Calculations with VASP 6.6.1 at the PBE level are used to find the strain along [100] under uniaxial stress at which TiNbV2O8 (Pmmm) has a volume per atom of 10.687 Å³ ± 0.006 Å³. The permitted settings are -1.6, -0.8, 0, +0.8 and +1.6 %. No other values can be requested.

The first run, at 0 %, gives 10.748 Å³.

The current value is too high. Since stretching a crystal usually gives it more volume, the next setting is -1.6 %, which gives 10.685 Å³.

This value meets the target within the tolerance, and the search is finished after two runs.